### Search among crystals of the CsCl type for a given formation energy

Using PW91 in GPAW, candidates from 11 crystals of the CsCl type are calculated one after another to find a formation energy of -1.56 eV/atom, within 0.07 eV/atom.

For each candidate, the mean nearest-neighbour distance is already known from earlier calculations:

<table>
<tr><th>candidate</th><th>mean nearest-neighbour distance (Å)</th></tr>
<tr><td>TiCu</td><td>2.6712</td></tr>
<tr><td>IrSi</td><td>2.6068</td></tr>
<tr><td>CoPt</td><td>2.6140</td></tr>
<tr><td>SiPb</td><td>3.1528</td></tr>
<tr><td>RbI</td><td>3.8786</td></tr>
<tr><td>NiSi</td><td>2.4637</td></tr>
<tr><td>CoSi</td><td>2.4209</td></tr>
<tr><td>TlI</td><td>3.6909</td></tr>
<tr><td>CsI</td><td>4.0326</td></tr>
<tr><td>KI</td><td>3.7510</td></tr>
<tr><td>RuSi</td><td>2.5487</td></tr>
</table>

For crystals of the CsCl type, earlier results point to a link: a larger mean nearest-neighbour distance usually comes with a lower formation energy. The search uses this as a guide.

The first candidate is TlI, with a formation energy of -0.73 eV/atom. Too high. Next comes CsI, whose mean nearest-neighbour distance is larger, at 4.0326 Å, and its result is -1.68 eV/atom. Drawing a straight line through the two latest results gives a mean nearest-neighbour distance of about 3.9894 Å. Among the remaining crystals, RbI (3.8786 Å) is nearest, with a result of -1.61 eV/atom. With this result, the crystal sought has been found.